Which pressure gives Ba2TiPbO6 (P4/mmm) a lattice parameter c of 8.0054 Å? We accept results within 0.0100 Å. The calculations use VASP with PBEsol. Only a fixed set of settings can be used. These are 0, 4, 8 and 16 GPa.

Our first calculation is at 0 GPa. It yields 8.2483 Å.

With the value too high, and knowing that pressure usually shortens the lattice parameters, we choose 8 GPa. This run gives 8.1115 Å.

By a straight line through the last two runs, the target lies near 14.2 GPa. The nearest setting is 16 GPa. It yields 8.0046 Å.

The value matches 8.0054 Å within the tolerance, and no further run is needed.